We used UPET 0.3.1 with PET-MAD-S 1.6 to work out which share of Sn replaced by Ge gave SnSeS (single layer) a lattice parameter a of 3.5845 Å, allowing 0.0100 Å either way. Only the settings 0, 25, 50, 75 and 100 % are admissible for the calculations.

Our first try was at 0 %, which came out at 3.7563 Å. That first run, at the outermost setting, gave a value that was too high. Nothing lay past it, so we went the other way to 50 %, and the result was 3.6405 Å. The linear estimate from the last two runs put the target at about 74 %, so we went to 75 %, the nearest available setting. That gave 3.5799 Å. That was within the tolerance, so we stopped there.